**Finding the right pressure for the band gap of MgGeO3 (R-3)**

This search looks for the pressure that gives MgGeO3 (R-3) a band gap of 6.96 eV, within 0.03 eV. Each run is a calculation with GLLB-SC in GPAW 26.7.0. A separate method, PBEsol, was used to relax the structures first. Runs were possible at a fixed set of values, namely 0, 1.5, 3 and 6 GPa.

We start at 0 GPa. The result is 6.72 eV. The first run sat at one end of the range of settings, and its result came out too low. That leaves settings on one side only. The next run, at 3 GPa, gives 6.90 eV. That was the right direction, just too short a step. So we push on to 6 GPa. The result is 7.06 eV. The search ends without a match. Settings 3 GPa and 6 GPa are neighbours, and the target of 6.96 eV lies between their results. Neither result is within the tolerance, though. The closer of the two is 3 GPa, at 6.90 eV. A straight line between them would reach the target at about 4.1 GPa.